To find the biaxial strain in the (001) plane at which SiC (Amm2) has a volume per atom of 11.142 Å³ (within 0.020 Å³), I did a series of PET-OMAD-S runs with UPET. The calculations can only be run at 0, +1, +2 and +3 %.

I started at +3 %, which gave 11.287 Å³. Because stretching a crystal usually gives it more volume, a value that is too high tells you which side of the range to search. I therefore went to +1 % and got 11.006 Å³. Fitting a straight line to the last two runs points to about +2.0 %. The run at +2 %, as close to that as the settings allow, gave 11.145 Å³. That falls within the tolerance, so no further runs were needed.

Below is a summary of each run mentioned above, kept in the order I ran them.

| strain (%) | volume per atom (Å³) |
|---|---|
| 3 | 11.287 |
| 1 | 11.006 |
| 2 | 11.145 |